Which of 13 crystals that contain sulfur has a band gap of 0.40 eV, to within 0.06 eV? Candidates are calculated one after another with LDA in GPAW. The crystal structures had been relaxed with r2SCAN before these calculations were performed. The table below gives the known mean atomic mass for every candidate.

| candidate | structure | mean atomic mass (u) |
|---|---|---|
| BaAg2GeS4 | I-42m | 69.2 |
| Hg6Te5S | P-4m2 | 156.1 |
| SnPb3Se2S2 | Pmm2 | 120.3 |
| Lu4SeS3 | Pm-3m | 109.4 |
| Zn3Hg3Te5S | P3m1 | 122.3 |
| Y2SbTe2S | P-3m1 | 97.8 |
| LuAlGa2S6 | R3 | 53.4 |
| BeSO4 | F-43m | 17.5 |
| MgCd5S6 | Cm | 64.9 |
| NaAgH2S2 | Pm | 32.8 |
| BeAg2GeS4 | I-42m | 53.2 |
| Cd2Ge2TeS3 | Pmmm | 74.2 |
| CdPbSeS | Pmm2 | 107.7 |

In earlier results for crystals that contain sulfur, those with a higher mean atomic mass have, for the most part, a smaller band gap. The selection of candidates takes this into account.

MgCd5S6 is taken as the starting candidate, and its band gap is found to be 1.14 eV. That is too high, so the next candidate has a higher mean atomic mass: Cd2Ge2TeS3, at 74.2 u. It gives 0.00 eV. A straight line through the last two results puts the target at a mean atomic mass of about 70.9 u. Among the remaining candidates, BaAg2GeS4 comes nearest, with 69.2 u, and it gives 0.37 eV. With this result inside the tolerance, the crystal sought has been found after three runs.